The aim is to identify, among 11 crystals that contain silicon, one with an elastic constant C13 of 65.6 GPa within 3.0 GPa. The candidates are calculated one after the other with LDA in CP2K.

Values of the volume per atom are available from earlier calculations for all candidates and are summarised in the following table.

```
candidate   structure  volume per atom (Å³)
Si3Sn2C          P3m1                  20.0
SiC3            P-4m2                   7.7
Si5C             P3m1                  16.1
SiSnS4          P-4m2                  21.7
Si6SnC            R3m                  18.1
Ag2HgSiTe4      I-42m                  30.2
MgSiP2          I-42d                  20.4
SiSn         wurtzite                  25.9
Si5Sn           I-4m2                  21.5
TiSiS4          P-4m2                  20.6
Si2GeC          P-4m2                  14.5
```

The selection makes use of the observation, from earlier results for crystals that contain silicon, that a larger volume per atom is mostly accompanied by a lower elastic constant C13.

1. As the first candidate, Ag2HgSiTe4 is taken. Its elastic constant C13 comes out as 47.1 GPa.
2. Since the value falls short of the target, a candidate with a smaller volume per atom is chosen, namely SiSnS4 (21.7 Å³). The calculation yields 17.8 GPa.
3. The calculation for SiSnS4 leads away from the target, contrary to the rule of thumb. Other factors besides the volume per atom must be involved, and the search is resumed. To raise the result, a crystal with a smaller volume per atom is required, and Si2GeC, with 14.5 Å³, is selected. It gives 94.3 GPa.
4. If the last two results are joined by a straight line, the target corresponds to a volume per atom of about 17.2 Å³. Among the remaining crystals, Si6SnC, at 18.1 Å³, lies nearest. It yields 53.1 GPa.
5. A straight line through the last two results places the target at a volume per atom of about 17.0 Å³. Of the candidates left, Si5C comes nearest, with 16.1 Å³, and it gives 66.2 GPa.

The target of 65.6 GPa is met within the tolerance, and the search among the crystals ends here.